Identification of a crystal with a given maximum zone-centre phonon frequency without LO shift among crystals of space group Cmme

The target is a maximum zone-centre phonon frequency without LO shift of 182.34 cm⁻¹, with a tolerance of 8.00 cm⁻¹, and the candidates are 11 crystals of space group Cmme. Their maximum zone-centre phonon frequency without LO shift is calculated individually with PET-MAD-S 1.6 in UPET 0.3.1. Values of the bulk modulus are available for every candidate from prior calculations. They are given in the table.

\begin{tabular}{lr}
\hline
candidate & bulk modulus (GPa) \\
\hline
WMoSi4 & 196.1 \\
Cd3SbAs & 44.8 \\
Al4CuW & 100.5 \\
Cd3AsP & 57.1 \\
ZrAl4Cu & 90.4 \\
Cd3BiAs & 37.3 \\
NbMo & 146.8 \\
Cu3AsP & 100.2 \\
Mg3AsP & 57.4 \\
Zn3AsP & 73.0 \\
TiAl4Cu & 94.9 \\
\hline
\end{tabular}

Among crystals of space group Cmme, a higher bulk modulus has mostly gone with a higher maximum zone-centre phonon frequency without LO shift in earlier results, and the choice is made accordingly.

Starting with WMoSi4, one obtains 442.17 cm⁻¹. Too high a result calls for a lower bulk modulus. The candidate Mg3AsP, at 57.4 GPa, gives 380.15 cm⁻¹. The result exceeds the target. The next candidate is therefore Cd3BiAs, whose bulk modulus is lower at 37.3 GPa. Its result is 184.16 cm⁻¹. This is the crystal that was looked for, and the search stops here.